The aim is to find the biaxial strain in the (0001) plane at which the birefringence of SiC2 (P3m1) comes to 0.04, within 0.01, using PBE calculations in Quantum ESPRESSO. The accessible settings are limited to -3.6, -2.4, -1.2 and 0 %, and no intermediate values can be run.

The search starts at 0 %, which gives -0.05. With the first run at the end of the available range and its result too low, all remaining candidates lie on one side. -1.2 % is tried next and gives -0.02.

Next, a linear estimate through the last two runs gives about -3.6 %, so the run is made at -3.6 %, the nearest available. It gives 0.04. The search is complete, since this value is within the tolerance.